## Biaxial strain in the (0001) plane needed for a chosen density in AlCuO2 (P6_3/mmc)

At which biaxial strain in the (0001) plane does the density of AlCuO2 (P6_3/mmc) reach 5.079 g/cm³, within 0.020 g/cm³? Calculations with PET-MAD-S 1.6 in UPET 0.3.1 are used to find out. For this, the options are -1.2, 0, +1.2 and +2.4 %, with nothing outside that list.

Run one is at -1.2 % and comes out at 5.234 g/cm³.

The current value is too high. It is known that stretching a crystal usually lowers its density, so +1.2 % is the sensible next setting. It gives 5.021 g/cm³.

The last two runs, joined by a straight line, suggest about +0.5 %. At 0 %, the nearest setting on offer, the result is 5.125 g/cm³.

No setting hits the target. 0 % and +1.2 % are neighbouring settings whose results bracket 5.079 g/cm³, but neither is within tolerance. The closer one is 0 %, at 5.125 g/cm³, and a straight line between the two results crosses 5.079 g/cm³ at about +0.5 %.